## Finding a target maximum zone-centre phonon frequency without LO shift among crystals of space group R3m

We search 11 crystals of space group R3m for one whose maximum zone-centre phonon frequency without LO shift equals 788 cm⁻¹ within 20 cm⁻¹. Each candidate requires a calculation with PBEsol, carried out in VASP 6.6.1. Earlier calculations give the volume per atom for each candidate, as shown below.

| candidate | volume per atom (Å³) |
|---|---|
| MoSiC2 | 11.5 |
| In5Sb3AsP | 31.4 |
| ZnAlPS | 19.8 |
| AgAuCl2 | 23.1 |
| AlGaIn2P4 | 22.8 |
| WSiC2 | 11.5 |
| In5AsP4 | 26.0 |
| Al7Sb2As2P3 | 23.5 |
| Al4InAs3P2 | 22.9 |
| Mg2BeCd2Te5 | 31.4 |
| Al2Ga2InSb5 | 30.1 |

Among crystals of space group R3m, a larger volume per atom has mostly been found together with a lower maximum zone-centre phonon frequency without LO shift in earlier results. The search makes use of this.

Starting with In5Sb3AsP, the maximum zone-centre phonon frequency without LO shift is found to be 290 cm⁻¹.

The value is below the target, which points to a smaller volume per atom. Accordingly, WSiC2 (volume per atom 11.5 Å³) is calculated and gives 781 cm⁻¹.

This crystal is therefore the one that was sought, and the search ends here.